Which of 10 crystals of space group P6_3/mmc has a c-axis Drude plasma energy of 5.103 eV, within 0.200 eV? We answer this by calculating the c-axis Drude plasma energy of one candidate after another with PBEsol in the unnamed plane-wave code. For each candidate, the volume per atom from earlier calculations is given below.

```
candidate  volume per atom (Å³)
Pt                        15.07
Ti2Zn                     15.54
SrIrAs                    22.68
Sc2Si                     18.44
LaZnSi                    21.73
NaCuSi                    19.55
Ti2Al                     16.09
LiAuGe                    16.27
Zr2S                      19.73
ReC2                       9.44
```

Earlier results for crystals of space group P6_3/mmc link a larger volume per atom to a lower c-axis Drude plasma energy in most cases, and the candidates are chosen accordingly. The first candidate is LaZnSi, with a calculated c-axis Drude plasma energy of 2.831 eV. Since the result falls short of the target, the next candidate has a smaller volume per atom. This is LiAuGe (16.27 Å³), which gives 7.855 eV. Linear estimation from the last two results points to a volume per atom of about 19.26 Å³. We take NaCuSi, whose volume per atom of 19.55 Å³ is the closest available, and obtain 4.888 eV. Being below the target, the result calls for a smaller volume per atom. The next candidate, Sc2Si at 18.44 Å³, gives 4.939 eV. This matches the target of 5.103 eV, so the search ends with this crystal.